Question: what share of Br replaced by I gives CsPbBr3 (Pnma) a lattice parameter b of 4.706 Å, within 0.010 Å? The runs below use HSE06 as implemented in VASP 6.6.1. I can run calculations only at the following settings: 0, 33.3, 50, 75 and 100 %.

Run one, at 0 %: 4.633 Å. My first run used the setting at one end of the range, and its result came out too low. That leaves only settings on one side, so I ran 33.3 % next, which gives 4.707 Å. This result lies within the tolerance of the target, and I stop after two runs.